This search goes through 12 crystals of space group P3m1 to find one with a minimum direct gap of 1.776 eV within 0.060 eV. The calculations use r2SCAN in the unnamed plane-wave code, one crystal at a time.

For each candidate, the mean nearest-neighbour distance is already known from previous calculations. The values are:

```
candidate,mean nearest-neighbour distance (Å)
Zn3TeSeS,2.441
ZnCd3Se4,2.578
AlIn3P4,2.482
AlB2SbP2,2.130
Sc3Ga5N8,1.975
Cd3TeS2,2.589
YGa2N3,1.992
Al2InN3,1.919
MgZnSe2,2.485
Al3InN4,1.911
Mg3Cd3SeS5,2.497
Al3SbAs2,2.492
```

The choice of candidates is guided by earlier results for crystals of space group P3m1, in which a larger mean nearest-neighbour distance mostly came with a smaller minimum direct gap.

We start with MgZnSe2, which gives 2.243 eV. That is above the target, so we choose Cd3TeS2, whose mean nearest-neighbour distance of 2.589 Å is larger. It gives 0.333 eV. A straight line through the last two results places the target at a mean nearest-neighbour distance of about 2.510 Å. The closest remaining candidate is Mg3Cd3SeS5 (2.497 Å), which gives 1.739 eV. This crystal therefore meets the requirement, which completes the search.